Goal of this search: a lattice parameter a of 2.7618 Å for GaB5P3N3 (P3m1), with a tolerance of 0.0010 Å. The setting varied is pressure. Calculations use r2SCAN+D3(BJ) in VASP 6.6.1. For this search, the available settings are 0, 1.5, 3 and 4.5 GPa. Values in between cannot be calculated.

Run one is at 1.5 GPa. It yields 2.7694 Å. Here the result is too high. It is known that pressure usually shortens the lattice parameters. Following this, we try 4.5 GPa. It yields 2.7538 Å.

Next comes a linear estimate. The last two runs point to about 3.0 GPa. At 3 GPa, the closest setting, the result is 2.7614 Å. The result matches 2.7618 Å within the tolerance. We stop here.